We calculate the work function of 11 films with (0001) faces one by one with PBE in SIESTA until one reaches 3.85 eV within 0.06 eV. The table below collects the mean nearest-neighbour distance of every candidate from earlier calculations.

| candidate | crystal structure | film | mean nearest-neighbour distance (Å) |
|---|---|---|---|
| ScCd3(0001) | – | 7 Å, Cd at the surface | 3.0806 |
| MgAl2(0001) | – | 7 Å, Al at the surface | 2.9604 |
| La3Y(0001) | – | 9 Å, La at the surface | 3.6561 |
| CuAu2(0001) | P-3m1 | 6.7 Å | 2.6907 |
| Mg15Cd2Ag3(0001) | – | 12 Å, Cd at the surface | 3.0249 |
| Ni3S2(0001) | R32 | 7.0 Å | 2.2298 |
| Cu(0001) | hcp | 8.2 Å | 2.5476 |
| Al(0001) | P6_3/mmc | 16.2 Å | 2.8442 |
| Ag(0001) | – | 7 Å, Ag at the surface | 2.8521 |
| Re(0001) | P6_3/mmc | 6.7 Å | 2.7026 |
| Zr3Hf(0001) | P6_3/mmc | 7.6 Å | 3.0977 |

Among films with (0001) faces, a larger mean nearest-neighbour distance mostly goes with a smaller work function, according to earlier results. The search uses this to pick the next candidate. Our first calculation, for CuAu2(0001), gives a work function of 5.03 eV. We continue with Zr3Hf(0001), whose mean nearest-neighbour distance is larger at 3.0977 Å, because the last result is too high. This yields 3.68 eV. Drawing a straight line through the two latest results, we expect the target at a mean nearest-neighbour distance of about 3.0464 Å. We take Mg15Cd2Ag3(0001), at 3.0249 Å the closest left, and obtain 3.51 eV. The rule of thumb fails for Mg15Cd2Ag3(0001), whose result moves away from the target. Other factors besides the mean nearest-neighbour distance play a part. Since the result is too low, the next candidate has a smaller mean nearest-neighbour distance. We choose Ag(0001) (2.8521 Å) and obtain 4.53 eV. The last two results, joined by a straight line, point to a mean nearest-neighbour distance of about 2.9673 Å. Among the candidates left, MgAl2(0001) with 2.9604 Å is nearest, and its result is 3.85 eV. This crystal is the one the search looks for, so it ends here.